## Matching a required surface energy within films with (100) faces

Among 11 films with (100) faces, we look for one whose surface energy equals 1.109 J/m² within 0.030 J/m². VASP 6.6.1 calculates the surface energy at the r2SCAN level for one candidate at a time.

We already know the mean nearest-neighbour distance of each candidate from earlier calculations, listed here.

```
candidate        crystal structure   film  mean nearest-neighbour distance (Å)
In3As2P(100)                  Imm2  4.3 Å                               2.5331
B3P2N(100)                    Imm2  7.5 Å                               1.6657
GaSb(100)                    I-4m2  5.5 Å                               2.8993
Ga2InSb3(100)                I-4m2  8.8 Å                               2.6844
SrAl4(100)                  I4/mmm  6.6 Å                               2.8161
HfO2(100)                 P4_2/nmc  3.6 Å                               1.9771
AlIn2SbAs2(100)               Imm2  6.4 Å                               2.5902
Al2InSbAs2(100)               Imm2  8.4 Å                               2.5067
CoNiSi4(100)                  Pmmn  7.5 Å                               2.2996
ScTaO4(100)                  I-4m2  5.9 Å                               1.9348
Ag2PdSn(100)                  Pmmn  9.4 Å                               2.7833
```

The choice draws on earlier results for films with (100) faces: where the mean nearest-neighbour distance is larger, the surface energy is mostly lower.

First, Ag2PdSn(100) yields 0.825 J/m².

The value undershoots, so we select Al2InSbAs2(100), whose mean nearest-neighbour distance of 2.5067 Å is smaller. This gives 0.620 J/m².

Contrary to the guiding rule, Al2InSbAs2(100) lands further from the target. The mean nearest-neighbour distance does not decide the outcome alone, and we go on. To raise the value, we pick a crystal with a smaller mean nearest-neighbour distance, HfO2(100) at 1.9771 Å. It gives 1.124 J/m².

This crystal meets the target of 1.109 J/m², so the search ends after three runs.